# Tuning the mean nearest-neighbour distance of InAs (zinc blende) by pressure

We run VASP with PBEsol at several values of the pressure until the mean nearest-neighbour distance of InAs (zinc blende) lies within 0.01 Å of 2.62 Å. Runs are possible only at 0, 1.5, 3 and 4.5 GPa, and the search therefore stays within this set.

We start at 0 GPa and obtain 2.64 Å. So far the value is too high. We know that pressure usually brings the atoms closer together. The next run therefore uses 1.5 GPa and returns 2.62 Å. The run at 1.5 GPa yields 2.62 Å, which lies within the tolerance. The search ends after two runs.